Finding the pressure that gives CrCl3 (C2/m) the wanted shortest interatomic distance

The aim is to locate the pressure for which CrCl3 (C2/m) has a shortest interatomic distance of 2.344 Å, accurate to 0.001 Å, and unnamed-code calculations at the r2SCAN+rVV10 level serve this purpose. In practice this question can only be addressed at 0, 0.3, 1.5, 3 and 5 GPa, since these are the only settings at which runs are possible.

A calculation at 3 GPa provides the starting value of 2.322 Å. The result so far was too low, and since pressure usually brings the atoms closer together, the next run used 0.3 GPa, which gave 2.341 Å. A linear estimate based on the two latest runs gives roughly -0.13 GPa, and the calculation at the closest available setting, 0 GPa, returns 2.344 Å. This lies within the tolerance, and the search ended there.